To find the biaxial strain in its plane at which the minimum optical phonon frequency of NiO2 (single layer) is 489.33 cm⁻¹, within 1.00 cm⁻¹, I ran a series of calculations with PBEsol in GPAW 26.7.0. Bear in mind that the calculations can be set up at -1.5, 0, +1.5 and +3 % and at no other settings.

To begin with I tried 0 %, which gave 499.12 cm⁻¹. This was above the target, but with only one run I could not tell which direction to take, so I tried +1.5 % next and got 489.82 cm⁻¹. This run, at +1.5 %, gave 489.82 cm⁻¹, which is close enough to 489.33 cm⁻¹, and so two runs were enough.